We look for a transverse speed of sound of 2.816 km/s, within 0.100 km/s, among 12 crystals of two elements. The candidates are calculated one after the other with PET-OMAD-S, run in UPET 0.3.1.

The table below gives the mean atomic mass of each candidate, which is known in advance.

| candidate | mean atomic mass (u) |
|---|---|
| La3Y (Cu3Au type) | 126 |
| Si7Ge5 (P3m1) | 47 |
| Mo6C5 (C2/m) | 58 |
| Ti5S4 (I4/m) | 41 |
| Ti2O3 (R-3c) | 29 |
| Nb3Ag (P2/m) | 97 |
| YHg (CsCl type) | 145 |
| In4Cu (Ccce) | 105 |
| Nb3Sb (Pm-3n) | 100 |
| ZrSe2 (P2_1/c) | 83 |
| Al2Ir (P4/mmm) | 82 |
| SrCl2 (Pnnm) | 53 |

A trend from earlier results guides the choice. Among crystals of two elements, those whose mean atomic mass is higher mostly have a transverse speed of sound that is lower.

Our first calculation is for Al2Ir. The transverse speed of sound is 3.064 km/s. We are above the target, so the next crystal should have a higher mean atomic mass. Nb3Ag fits, with 97 u, and gives 2.130 km/s. The last two results define a straight line. It reaches the target at a mean atomic mass of roughly 86 u, so we take ZrSe2, with 83 u. The result is 2.365 km/s. The search ends here without a match. Judging by the results so far and the rule that guided the search, the wanted crystal should have a mean atomic mass between 82 u and 83 u. None of the untried candidates falls in that range. The closest result came from Al2Ir, at 3.064 km/s.